### Crystals that contain bismuth: search by shear modulus

The task is to find, among 8 crystals that contain bismuth, one with a shear modulus within 0.90 GPa of 26.29 GPa. Each candidate requires a separate MACE-MPA-0 calculation in MACE 0.3.16.

Known volume per atom of the candidates (earlier calculations):

| candidate | volume per atom (Å³) |
|---|---|
| InCuSnBi (P3m1) | 26.4 |
| NaBiS2 (Cccm) | 24.2 |
| Ca6SiBiN2 (Fm-3m) | 23.7 |
| PtBi2 (I4/mmm) | 25.8 |
| In3Pd8Bi (P-6m2) | 17.8 |
| LiAgBi2O6 (R32) | 13.6 |
| GeBiSbTe4 (C2/m) | 31.3 |
| LaSc2BiO6 (P-3m1) | 15.1 |

Earlier results for crystals that contain bismuth show that those with a larger volume per atom mostly have a lower shear modulus. This guides the choice of the next candidate. Starting with Ca6SiBiN2, the calculated shear modulus is 33.37 GPa. Too high. Next: InCuSnBi, with a larger volume per atom (26.4 Å³). Result: 10.20 GPa. A straight line through the last two results puts the target at a volume per atom of about 24.5 Å³. Of the crystals left, NaBiS2 comes nearest, with 24.2 Å³, and gives 26.12 GPa. This crystal is the one sought, and the search ends after three runs.